How I found the biaxial strain in the (11-20) plane for a chosen mean nearest-neighbour distance in TeO3 (R-3c)

The question is at which biaxial strain in the (11-20) plane the mean nearest-neighbour distance of TeO3 (R-3c) reaches 1.933 Å, within 0.002 Å. I answered it with MS-B86bl calculations in VASP. I can only run the calculations at -4.5, -3, -1.5 and 0 %, so the answer has to come from one of those settings.

At -4.5 % the first calculation gives 1.912 Å. At this point the value is too low. Since stretching a crystal usually moves its atoms apart, I moved to -1.5 %, which gave 1.932 Å. That meets the target within the tolerance, after two runs.